Among 13 crystals of space group R3m, we seek one with a minimum optical phonon frequency of 19.27 cm⁻¹ within 3.00 cm⁻¹. The calculations use MACE-MPA-0 as implemented in MACE 0.3.16, one candidate at a time. Earlier calculations give the bulk modulus of each candidate, as listed below.

| candidate | bulk modulus (GPa) |
|---|---|
| Ti2CoCuSb2 | 121 |
| Al2GaIn4Sb7 | 44 |
| TaNi3CuW | 250 |
| AlCoCu2 | 132 |
| Zn3Cd2Se2S3 | 55 |
| Ga2In3AsN4 | 97 |
| Cd2AgAuSb2 | 63 |
| HfTaSiC | 154 |
| GaIn4As2P3 | 60 |
| CuAgIBr | 34 |
| GaInAs2 | 53 |
| Co3PtRh | 212 |
| CoNi2Cu2 | 169 |

Earlier results for crystals of space group R3m show that a higher bulk modulus mostly goes with a higher minimum optical phonon frequency. This trend guides the choice of candidates. Ga2In3AsN4 is calculated first. The result is 45.62 cm⁻¹. The value lies above the target, so we move to a lower bulk modulus. Al2GaIn4Sb7 has 44 GPa and gives 21.14 cm⁻¹. With this result inside the tolerance, the search identifies this crystal and stops.